Worked example: which of the crystals of two elements has the wanted transverse speed of sound

We are given 13 crystals of two elements. We look for one whose transverse speed of sound equals 3.02 km/s to within 0.10 km/s. Each candidate is calculated separately with optB88-vdW in CP2K 2026.2.

Earlier calculations give the volume per atom of each candidate. The table below lists these values.

| candidate | structure | volume per atom (Å³) |
|---|---|---|
| NbZn3 | Cu3Au type | 15.41 |
| TiC | rock salt | 10.21 |
| NbP | I4_1md | 16.20 |
| PdP2 | Pa-3 | 16.30 |
| CdSe | zinc blende | 29.99 |
| TiB | rock salt | 11.66 |
| TiC | zinc blende | 13.21 |
| TaP | I4_1md | 15.98 |
| TaNb | CsCl type | 18.10 |
| InN | rock salt | 13.28 |
| SnC | zinc blende | 16.81 |
| Hf2Pd | I4/mmm | 19.47 |
| GeS | rock salt | 20.91 |

For crystals of two elements, earlier results link the volume per atom to the transverse speed of sound. A larger volume per atom mostly comes with a lower transverse speed of sound. The search follows this trend. First we take TaNb. Its transverse speed of sound is 1.83 km/s. The last result lies below the target. We pick TiC (zinc blende), since its volume per atom of 13.21 Å³ is smaller. Its result is 3.37 km/s. The linear estimate gives a volume per atom of 14.32 Å³. The best match left is InN, at 13.28 Å³. The calculation gives 3.44 km/s. The rule of thumb fails for InN. Its result lies further from the target. The volume per atom is only a rough guide, and we continue. We are above the target. We therefore move to a larger volume per atom. The candidate NbZn3 has 15.41 Å³ and gives 2.98 km/s. That is close enough to 3.02 km/s. This crystal is our answer.